**Setting the shortest interatomic distance of SnSe2 (CdI2 type) by means of the biaxial strain in the plane normal to [001]**

To find the biaxial strain in the plane normal to [001] that gives SnSe2 (CdI2 type) a shortest interatomic distance of 2.719 Å within 0.002 Å, I ran a series of PBEsol calculations with the unnamed plane-wave code. I could run the calculations only at the following settings: -0.5, 0, +0.5, +1, +2 and +3 %.

The first run, at 0 %, gave 2.704 Å. The last result was too low, and because stretching a crystal usually moves its atoms apart, the following run used +1 %. It returned 2.714 Å. The change was in the right direction but too small. A run at +3 % gave 2.737 Å. Because the target lies between the results for +1 % and +3 %, the next setting was +2 %, giving 2.725 Å. The search ended without a match. The target of 2.719 Å falls between the results for the neighbouring settings +1 % and +2 %, but both lie outside the tolerance. I report +1 % as the closest, at 2.714 Å, and linear interpolation places the target near +1.45 %.